Which pressure brings the lattice parameter c of WPF (P-6m2) to 12.473 Å? We accept anything within 0.020 Å. To find out, we run PBE+D3(BJ) in GPAW 26.7.0. Nothing between the listed points is computed. The available settings are 0, 1, 2 and 3 GPa.

The first run is at 0 GPa. It gives 12.883 Å. Right now we are too high. From physics, pressure usually shortens the lattice parameters. So the next run should use 2 GPa. That run gives 12.588 Å. From a straight line through the last two runs, the target sits at roughly 2.8 GPa. Running at 3 GPa, the closest option, gives 12.486 Å. This is close enough to 12.473 Å. We are done, after three runs.